Tuning the minimum direct gap of Si3Sn3N8 (Pm) by strain along [001] under uniaxial stress

At what strain along [001] under uniaxial stress does Si3Sn3N8 (Pm) attain a minimum direct gap of 1.976 eV, to within 0.007 eV? Calculations with r2SCAN in VASP are used to answer this. Calculations are available only at the following settings: -1.6, -0.8, 0, +0.8 and +1.6 %.

The initial setting is 0 %. This gives 1.962 eV. The result lies below the target. To establish which way to proceed, the calculation is repeated at −1.6 %, with the result 2.024 eV. The target is bracketed by the runs at −1.6 % and 0 %. A run at −0.8 %, between these settings, returns 1.996 eV. The search ends without a setting that satisfies the tolerance. Between the neighbouring settings −0.8 % and 0 % the result passes the target of 1.976 eV, but neither is close enough. The best available is 0 %, at 1.962 eV. Linear interpolation places the target at about −0.33 %.